**Pressure required for a given volume per atom of AlAuTeSe (Pmm2)**

The target is a volume per atom of 23.585 Å³ for AlAuTeSe (Pmm2), to within 0.200 Å³. The setting varied is pressure, and each run uses PBE+D3(BJ) in VASP. Of all possible settings, only 0, 2, 4, 6 and 8 GPa are covered by calculations.

Starting at 4 GPa yields 21.737 Å³.

The value so far is too low. Since pressure lowers the volume per atom, the next setting is 0 GPa, on the side this points to. It gives 23.706 Å³.

That result meets the target of 23.585 Å³ within the tolerance, so no further runs are needed.

By interpolation, the setting for exactly 23.585 Å³ is about 0.25 GPa.